**Locating the wanted band gap among crystals of three elements**

Goal: a band gap of 3.95 eV, within 0.10 eV, among 8 crystals of three elements. One candidate per run, calculated with M06-2X in VASP. Before these calculations, each structure was relaxed with HSE06.

The mean atomic mass of each candidate is already known:

\begin{tabular}{lr}
\hline
candidate & mean atomic mass (u) \\
\hline
AlCuS2 (P6\_3/mmc) & 38.66 \\
SrCaO2 (P-3m1) & 39.92 \\
SiGe5N8 (Pm) & 35.95 \\
ZnSnO3 (I4/mcm) & 46.42 \\
ZnSiAs2 (I-42d) & 60.83 \\
ZnCN2 (I-42d) & 26.35 \\
AlCuSe2 (P6\_3/mmc) & 62.12 \\
AlCuO2 (P6\_3/mmc) & 30.63 \\
\hline
\end{tabular}

Within crystals of three elements, candidates with a higher mean atomic mass have mostly shown a smaller band gap in earlier results, which directs the selection.

Run 1: SrCaO2, giving 7.21 eV. The result lies above the target, so the search moves to a higher mean atomic mass. AlCuSe2, at 62.12 u, gives 4.00 eV. This crystal is the one sought, and the search ends.